# Biaxial strain in the (0001) plane needed for a given mean nearest-neighbour distance in WMoSe2S2 (P-6m2)

Goal: find the biaxial strain in the (0001) plane at which the mean nearest-neighbour distance of WMoSe2S2 (P-6m2) reaches 2.4814 Å, within 0.0010 Å. Calculations with PBE+D3(BJ) in GPAW. Runs are possible only at 0, +1, +2 and +3 %.

The first calculation, at 0 %, returns 2.4686 Å.

Current result: too low. Because stretching a crystal usually moves its atoms apart, +2 % is the setting to try next. The run gives 2.4818 Å.

This result is close enough to 2.4814 Å, and the search ends.